# Finding the strain along [1-100] under uniaxial stress that gives GaN (wurtzite) a target transverse strain

The question here is at which strain along [1-100] under uniaxial stress the transverse strain of GaN (wurtzite) reaches −0.3 %, within 0.1 %, and we answer it with PBE calculations in VASP 6.6.1. Because runs can only be done at -3, -1.5, +1.5 and +3 %, the question has to be settled at one of these settings.

A first run at −3 % comes out at 0.7 %.

Our current value is too high. Physics points the way here: a crystal that is stretched in one direction usually shrinks across it. Following that, we moved to −1.5 % and obtained 0.4 %.

From a straight line through the previous two points, the target should lie at roughly +2.0 %. Running at the nearest setting, +1.5 %, gives −0.3 %.

The result is within the tolerance, which completes the search after three runs.